Maximum zone-centre phonon frequency without LO shift search among crystals of space group I4/mmm

Goal: a maximum zone-centre phonon frequency without LO shift of 615.25 cm⁻¹, within 20.00 cm⁻¹, among 13 crystals of space group I4/mmm. Method PBEsol, program VASP 6.6.1, one crystal per run.

Mean atomic mass of each candidate, already known:

```
candidate  mean atomic mass (u)
LuGa2Ni2                     86
HfTi2N3                      53
SnPb4Te5                    159
Zr4As4C                      75
Co2Ni                        59
Sn3SeS2                      83
SrAg2Ge2                     90
NiIr2Si6                     68
NbW4                        166
Ca2SiO4                      25
Hf2Ag                       155
LaPd2Ge2                     99
W2Mo3                       131
```

Among crystals of space group I4/mmm, those with a higher mean atomic mass have mostly had a lower maximum zone-centre phonon frequency without LO shift in earlier results, so the search uses mean atomic mass as a guide.

Start with NiIr2Si6: 404.54 cm⁻¹. This is too low, so the next candidate has a lower mean atomic mass: Ca2SiO4, with 25 u. It gives 742.64 cm⁻¹. A line through the last two points gives mean atomic mass near 41 u. HfTi2N3, at 53 u, is nearest. Result 621.32 cm⁻¹. Accepted as the crystal looked for. Total: three runs.